A crystal is sought among 12 crystals of three elements whose density lies within 0.20 g/cm³ of 4.90 g/cm³. The candidates are calculated in turn with rVV10, run in the unnamed plane-wave code.

The search is guided by the mean atomic mass, which is known for all candidates:

```
candidate,structure,mean atomic mass (u)
Re2TeS3,P3m1,99
ReWS4,P-6m2,83
H2Se6C7,P-1,37
SnPb3Se4,C2/m,132
Sn5Pb3O8,P4mm,84
PNF2,Cmc2_1,21
WMoTe4,C2/m,132
Sc2TeSe2,R-3m,75
Sn3Se3S,P2_1/m,89
BiBrO,Pnma,102
Mo3SnTe8,Pm,119
SnSeS,P2/m,77
```

For crystals of three elements, earlier results indicate that a higher mean atomic mass mostly goes with a higher density. The search uses this relation.

For PNF2, chosen first, the result is 2.52 g/cm³.

The value is too low. Moving to a higher mean atomic mass, we calculate Sc2TeSe2, whose mean atomic mass is 75 u, and obtain 4.63 g/cm³.

Joining the last two results by a straight line gives a mean atomic mass of about 82 u for the target. Among those left, ReWS4 is closest, at 83 u, and it gives 7.43 g/cm³.

A linear estimate places the target near a mean atomic mass of 76 u. The next candidate is SnSeS (77 u), the closest of those remaining, with a result of 5.02 g/cm³.

This matches the target of 4.90 g/cm³ within the tolerance. The crystal sought has been found.